We want the share of Zn replaced by Mg at which Zn4CoO5 (Immm) has a lattice parameter b of 4.252 Å, give or take 0.005 Å. To find it we run PBE calculations with VASP. Now, runs can be done at 0, 25, 50, 75 and 100 %, but not at any other setting.

The first run is at 50 %, and it comes out at 4.292 Å. That is too high, and from a single run we can't tell which way to move, so the second run goes at 75 %. It gives 4.265 Å. We're heading in the right direction, just not far enough yet. Going on to 100 % gives 4.249 Å. So we have hit the target of 4.252 Å within the tolerance, and it took three runs in total. For exactly 4.252 Å, interpolation between the runs gives about 95.3 %.